The search concerned 12 crystals that contain magnesium. A band gap of 2.42 eV, with a tolerance of 0.10 eV, was to be found, and the candidates were calculated one at a time at the PBEsol level with ABINIT.

Values of formation energy from earlier calculations are collected below for all candidates.

| candidate | formation energy (eV/atom) |
|---|---|
| MgCuO2 (R-3m) | -1.5157 |
| Na5Mg (P-62m) | 0.0589 |
| LuMgAlO4 (I4mm) | -2.4641 |
| MgZnSe2 (Imma) | -0.8124 |
| Mg4SiSnO8 (F-43m) | -2.5320 |
| MgAg2SiS4 (P1) | -0.6526 |
| Mg4SiSnO8 (P3m1) | -2.4651 |
| MgHgS2 (P-4m2) | -0.7972 |
| LaMg3 (Fm-3m) | -0.1281 |
| Mg3N (P6_322) | -0.2954 |
| CaYMg4 (P-6m2) | -0.0963 |
| MgZnFeH6 (F-43m) | -0.1794 |

For crystals that contain magnesium, it was found earlier that the band gap is mostly smaller where the formation energy is higher. This trend is used in selecting candidates. For Mg4SiSnO8 (F-43m), calculated first, the result was 3.12 eV. Since the last result was too high, a candidate with a higher formation energy was taken. For Mg4SiSnO8 (P3m1) (-2.4651 eV/atom), 2.94 eV was obtained. The value exceeds the target. Accordingly, LuMgAlO4, whose formation energy is higher at -2.4641 eV/atom, was calculated next and yielded 1.55 eV. The search was ended without a match. From the results obtained so far and the rule by which the search was guided, the formation energy of the wanted crystal is expected to lie between -2.4651 eV/atom and -2.4641 eV/atom, but none of the untried candidates falls in that interval. The closest result was obtained for Mg4SiSnO8 (P3m1), with 2.94 eV.